This search looks for the share of In replaced by Ga at which the mean nearest-neighbour distance of In3Au3Sb2 (Pmm2) equals 2.650 Å within 0.008 Å. Each run is a PBE calculation in VASP 6.6.1. The workflow only runs at a fixed set of settings, so I can choose among 0, 33.3, 66.7 and 100 % and no other values.

Starting at 0 %, I get 2.799 Å. Because the first run, at the end of the range, gave a value that was too high, I could only move in one direction. I chose 66.7 % and obtained 2.654 Å. This result is close enough to the target of 2.650 Å, and I end the search after two runs.